The task is to find the biaxial strain in the (0001) plane at which AuSn (NiAs type) has a strain normal to the plane of 0.77 %. A result within 0.20 % counts. We use r2SCAN in the unnamed plane-wave code. The available settings are -2.4, -1.2, +1.2 and +2.4 %. No values in between can be computed here.

We start at +2.4 %. The result is −1.34 %. We are too low at the moment. Recall that a crystal that is stretched in a plane usually gets thinner across it. This points us to −1.2 %, which gives 0.88 %. This is within the tolerance, and the search ends. In total we made two runs. If we interpolate between runs, the exact value of 0.77 % falls at about −1.02 %.